# Searching crystals that contain lithium for a given maximum zone-centre phonon frequency without LO shift

The question is which of 11 crystals that contain lithium has a maximum zone-centre phonon frequency without LO shift of 446.5 cm⁻¹, within 7.0 cm⁻¹. The maximum zone-centre phonon frequency without LO shift is calculated with LDA in SIESTA 5.4.2, for one candidate at a time. Earlier calculations give the mean nearest-neighbour distance for every candidate. They are listed below.

| candidate | structure | mean nearest-neighbour distance (Å) |
|---|---|---|
| LiCl | wurtzite | 2.329 |
| LiGaAu | half-Heusler | 2.579 |
| LiAl2Cu | Heusler | 2.568 |
| LiAuS2 | Pnnm | 2.436 |
| LiGePb | P6_3/mmc | 2.927 |
| LiAl2AgTe4 | I-4 | 2.639 |
| LiAl2Pd | Heusler | 2.598 |
| LiAgPtSn | F-43m | 2.751 |
| Li3As | P6/mmm | 2.493 |
| LiZn | Fd-3m | 2.558 |
| LiYO2 | P6_3/mmc | 1.891 |

For crystals that contain lithium, a larger mean nearest-neighbour distance mostly goes with a lower maximum zone-centre phonon frequency without LO shift. The search uses this as a guide.

1. The first calculation is for LiAl2AgTe4. Its maximum zone-centre phonon frequency without LO shift is 344.0 cm⁻¹.
2. This is too low. So the next candidate should have a smaller mean nearest-neighbour distance. It is Li3As, with a mean nearest-neighbour distance of 2.493 Å. It gives 513.1 cm⁻¹.
3. A straight line through the last two results puts the target at a mean nearest-neighbour distance of about 2.551 Å. Of the candidates left, LiZn comes nearest, at 2.558 Å. It gives 473.3 cm⁻¹.
4. A linear estimate from the last two results places the target near a mean nearest-neighbour distance of 2.602 Å. The closest remaining candidate is LiAl2Pd (2.598 Å). It gives 450.7 cm⁻¹.

This is the crystal that was looked for. The search ends here.